Runs with PBE in Quantum ESPRESSO determine at which pressure the volume per atom of NbAlO4 (P-4m2) equals 9.64 Å³, within 0.02 Å³. Only the settings 0, 2, 4, 6 and 8 GPa are available for runs.

Starting at 4 GPa, the calculation gives 9.82 Å³. The value so far is too high. Since pressure lowers the volume per atom, the search moves to 8 GPa, which gives 9.63 Å³. This value falls within the tolerance, and the search concludes.